We look for the strain along [100] under uniaxial stress that brings the volume per atom of LuScTa2O8 (Cm) to 14.13 Å³, with a tolerance of 0.01 Å³. The calculations use r2SCAN as implemented in VASP. We can run calculations at -3, -2, -1 and 0 %, and at no other settings.

A first calculation at 0 % yields 14.31 Å³. So far the value is too high. Since stretching a crystal usually gives it more volume, the next run moves to the side that this points to, with -1 %, and gives 14.25 Å³. A straight line through the last two runs reaches the target at about -3.0 %. The nearest available setting is -3 %, which gives 14.13 Å³. That meets the target: at -3 %, the result is 14.13 Å³, after three runs in total.

Here are all of the runs from this part, in the order in which they were made.

<table>
<tr><th>strain (%)</th><th>volume per atom (Å³)</th></tr>
<tr><td>0</td><td>14.31</td></tr>
<tr><td>-1</td><td>14.25</td></tr>
<tr><td>-3</td><td>14.13</td></tr>
</table>